A wanted density of states near the Fermi level among films that contain zirconium: work so far

This search covers 11 films that contain zirconium. The target is a density of states near the Fermi level of 0.495 states/eV per atom, with a tolerance of 0.040 states/eV per atom, and I calculate the candidates singly with PBEsol in VASP.

Before choosing, I collected the mean nearest-neighbour distance of each candidate from earlier calculations, as shown in the following table.

```
candidate        crystal structure                     film  mean nearest-neighbour distance (Å)
Zr2TaC2N(001)               I4/mmm                    6.8 Å                                 2.19
ZrHfC2(100)                 P4/nmm                    8.2 Å                                 2.24
ZrCdAu(110)                      –  10 Å, Cd at the surface                                 2.82
ZrIr2MoSi2(010)             Pmc2_1                    7.2 Å                                 2.46
ZrTiSi2(110)                Pmn2_1                    9.7 Å                                 2.50
ZrHf2C3(001)                  Immm                    9.8 Å                                 2.22
ZrCuSi2(100)                P4/nmm                    7.3 Å                                 2.44
Zr2Ir(101)                  I4/mcm                    6.4 Å                                 2.65
ZrOs2(10-10)              P6_3/mmc                   13.4 Å                                 2.65
MgZrGaRu(110)                F-43m                    4.5 Å                                 2.59
ZrTaN2(10-10)                P-3m1                   10.4 Å                                 2.17
```

To choose the next candidate, I relied on earlier results for films that contain zirconium: in these, a larger mean nearest-neighbour distance mostly comes with a higher density of states near the Fermi level.

The first calculation, for ZrCdAu(110), gives 0.870 states/eV per atom. The value is above the target. I therefore chose MgZrGaRu(110), with its smaller mean nearest-neighbour distance of 2.59 Å, and got 1.295 states/eV per atom. For MgZrGaRu(110) the value moved the wrong way, contrary to what the rule of thumb suggests. So the mean nearest-neighbour distance does not decide everything, and I carry on. Since the result is too high, I moved to ZrTaN2(10-10), whose mean nearest-neighbour distance is smaller at 2.17 Å. The result is 0.469 states/eV per atom. This crystal meets the target of 0.495 states/eV per atom, and I stopped the search here.